The question is at which biaxial strain in the (001) plane the band gap of AgBi2S3Cl (P2_1/m) reaches 0.95 eV, within 0.01 eV. Calculations with rSCAN in VASP 6.6.1 answer it. The structures used here come from an earlier relaxation with PBEsol. Only the settings -2, -1, 0, +1 and +2 % are available for runs.

Starting at 0 % gives a value of 0.88 eV.

The value is too low. One run gives no direction. The second run, at -1 %, yields 0.95 eV.

This is close enough to the target. No further runs are needed.